Calculations with PBEsol in VASP 6.6.1 are used to find the share of Ge replaced by Pb at which GeSiC2 (P3m1) has a band gap of 1.47 eV, to within 0.10 eV. Calculations are available for 0, 33.3, 66.7 and 100 % only.

The search is started at 33.3 %, which gives 1.66 eV. The value exceeds the target, but the direction of change cannot be told from a single run. A further run at 66.7 % gives 1.17 eV. Neither 33.3 % nor 66.7 %, adjacent among the available settings, gives a result within the tolerance, although the target of 1.47 eV lies between them. The closest result, 1.66 eV, is obtained for 33.3 %. The target would be reached at about 46 % on a linear estimate.